For 12 crystals that contain gallium, the maximum zone-centre phonon frequency without LO shift is calculated with PET-MAD-S 1.6 in UPET 0.3.1, candidate by candidate, until one reaches 175.5 cm⁻¹ within 20.0 cm⁻¹.

Values of the mean nearest-neighbour distance, known from earlier calculations, are available for every candidate:

| candidate | structure | mean nearest-neighbour distance (Å) |
|---|---|---|
| Sc2AlGaP4 | P4/mmm | 2.60 |
| ZnGaCuSb2 | Pmmm | 2.68 |
| GaAuS3 | Cc | 2.34 |
| GaAl3N4 | Pmm2 | 1.90 |
| Ga2B3As2N3 | Cm | 1.73 |
| AlGa2In3P6 | P3m1 | 2.43 |
| GaIn6Te6Se | R3m | 3.04 |
| AlGaIn2S4 | I-42m | 2.47 |
| Lu4AlGaIn4N10 | Pm | 2.27 |
| GaBAs2 | R3m | 2.18 |
| GaIn6As5N2 | R3m | 2.40 |
| Ga2InBi2P | P3m1 | 2.60 |

In crystals that contain gallium, the maximum zone-centre phonon frequency without LO shift is mostly lower when the mean nearest-neighbour distance is larger, as earlier results show. The search uses this trend to pick candidates.

The first run, for GaAl3N4, yields a maximum zone-centre phonon frequency without LO shift of 760.9 cm⁻¹. Since the value is above the target, a crystal with a larger mean nearest-neighbour distance is chosen next. This is ZnGaCuSb2, at 2.68 Å, and it gives 202.4 cm⁻¹. To lower the result, the search moves to a larger mean nearest-neighbour distance, choosing GaIn6Te6Se (3.04 Å). Its result is 128.3 cm⁻¹. Result of the search: no match. Over three runs, the computed values together with the search rule have placed the expected mean nearest-neighbour distance between 2.68 Å and 3.04 Å, and no untried candidate is in that range. The closest value obtained is 202.4 cm⁻¹ for ZnGaCuSb2.